The mean nearest-neighbour distance of SiC (P6_3mc) depends on the shear strain between [0001] and [1-100]. Using PBEsol in GPAW, we search for the setting that brings it to 1.884 Å, within 0.001 Å. Each run must use one of the following settings: 0, +1.5, +3 and +4.5 %.

A first calculation is made at +3 %. The result is 1.881 Å. This is too low. Since a single run does not show in which direction to proceed, a second run is made at 0 %. It gives 1.888 Å. The last two runs suggest, by a linear estimate, a setting of about +1.7 %. The closest one available is +1.5 %, and it yields 1.884 Å. With this value the target of 1.884 Å is met within the tolerance, and the search is finished.